## Searching crystals that contain arsenic for a wanted density

Among 13 crystals that contain arsenic, we look for one that reaches a density of 5.10 g/cm³, within 0.10 g/cm³, calculating each candidate with PBE+D3(BJ) in CP2K 2026.2. For every candidate, we already know the mean atomic mass, listed here:

```
candidate      structure  mean atomic mass (u)
NaZnAs            P4/nmm                 54.43
In5Sb3AsP            R3m                104.53
Al2GaInSb2As2       Fmm2                 78.98
GaInAs2               Pm                 83.60
CsAsH2O4            P2_1                 34.23
CuAgAs2S2         Pmn2_1                 64.23
CuAgAs2Te2        Pmn2_1                 96.08
Sr2Ag2PbAs         P-6m2                112.18
AlInSbAs            P3m1                 84.62
Sn4AsP3            Pm-3m                 80.34
Al4As3P               Cm                 45.46
Ba3AsN             Pm-3m                100.18
In3AsPN             P3m1                 77.39
```

Earlier results for crystals that contain arsenic show that those with a higher mean atomic mass mostly have a higher density, and this guides the choice of the next candidate.

The first candidate, In3AsPN, gives 5.52 g/cm³. This is too high, so the next candidate has a lower mean atomic mass: CuAgAs2S2, with 64.23 u. It gives 5.06 g/cm³. The crystal thus fulfils the condition, and the search ends after two runs.